Biaxial strain in the (0001) plane and the volume per atom of GaBAsN (P-6m2)

The question addressed here is at which biaxial strain in the (0001) plane the volume per atom of GaBAsN (P-6m2) comes to 15.975 Å³, allowing a deviation of 0.030 Å³. Calculations with PBE+D3(BJ), run in VASP 6.6.1, are used to answer it. Because runs are possible only at -1, -0.5, 0, +0.5 and +1 %, any setting outside this list lies beyond what the data set can address.

At -1 %, the starting point, the calculation yields 15.444 Å³.

The result up to here was too low. Given that stretching a crystal usually gives it more volume, the appropriate next setting was -0.5 %, and it gave 15.591 Å³.

According to a linear estimate based on the last two runs, the target is reached at about +0.81 %. The nearest available setting is +1 %, where the result is 16.040 Å³.

The target now lies between the results at -0.5 % and +1 %, so the next run is at +0.5 %, between the two, and gives 15.891 Å³.

No available setting gives a result within the tolerance of the target. The two neighbouring settings +0.5 % and +1 % bracket 15.975 Å³, and the closer of them, +1 %, gives 16.040 Å³. A straight line between their results would reach the target at about +0.78 %.